# Strain along [0001] under uniaxial stress and the density of ZrMoC2 (R-3m)

Calculations with optB88-vdW in CP2K 2026.2 show at which strain along [0001] under uniaxial stress the density of ZrMoC2 (R-3m) comes to 7.679 g/cm³, within 0.007 g/cm³. Only the settings -3.6, -2.4, -1.2 and 0 % are available for runs.

The first run, at 0 %, gives 7.584 g/cm³.

The current result is too low. Because stretching a crystal usually lowers its density, the search turned to -1.2 %, which gave 7.629 g/cm³.

The last two runs suggest, on a straight line, about -2.5 %. So the next run is at -2.4 %, the nearest setting. It gives 7.675 g/cm³.

The result lies within the tolerance. No further runs are needed.